The question is which pressure gives Ba4Ti3O10 (Cmce) a lattice parameter a of 5.61 Å, with a tolerance of 0.01 Å. Runs with PET-OMat-S in UPET settle it. The setting must come from the list 0, 3, 6 and 9 GPa, as these are the only values at which a run is possible.

The first run, at 0 GPa, gives 5.75 Å.

So far the value is too high. Given that pressure usually shortens the lattice parameters, the search turns to 6 GPa, where the calculation yields 5.65 Å.

From a linear estimate through the last two points, the target lies at about 8.4 GPa. At 9 GPa, the closest available setting, the calculation gives 5.61 Å.

This meets the target 5.61 Å within the tolerance and ends the search after three runs.